Here 16 crystals of three elements are screened for a minimum direct gap of 1.413 eV, with a tolerance of 0.200 eV, by calculating one candidate after the other with PBEsol in Quantum ESPRESSO.

The table below lists the volume per atom for each candidate, taken from earlier calculations.

| candidate | volume per atom (Å³) |
|---|---|
| Na2TeBr6 (Fm-3m) | 32.12 |
| NaTaO3 (Pnma) | 11.78 |
| Al2InF9 (P4/mmm) | 13.96 |
| Al4GaP5 (Imm2) | 20.37 |
| TiZnO3 (R-3c) | 10.17 |
| CuInS2 (R-3m) | 22.33 |
| SrWO4 (I4_1/a) | 14.39 |
| LiAgS (half-Heusler) | 17.08 |
| SrCd3F8 (Pm-3m) | 13.75 |
| Al3SbP2 (Imm2) | 22.96 |
| Zr3HfO8 (P-42m) | 11.04 |
| Ga3P2N (I-4m2) | 16.85 |
| Li3TaO4 (I4/mmm) | 8.85 |
| NaBH4 (Cmcm) | 9.69 |
| ZnCdTe2 (P-4m2) | 30.97 |
| LiNbBr6 (R-3) | 27.08 |

Since earlier results for crystals of three elements show that a larger volume per atom mostly comes with a smaller minimum direct gap, that relation is used to decide which candidate to try.

First up is Zr3HfO8, with a result of 4.238 eV. That is too high, so the next candidate should have a volume per atom that is larger: Al3SbP2, with 22.96 Å³. It gives 0.620 eV. From a straight line through the last two points, the target should lie at a volume per atom of around 20.35 Å³. Al4GaP5, at 20.37 Å³, is the closest of those left and gives 1.491 eV. Since this meets the target value 1.413 eV, the search is finished.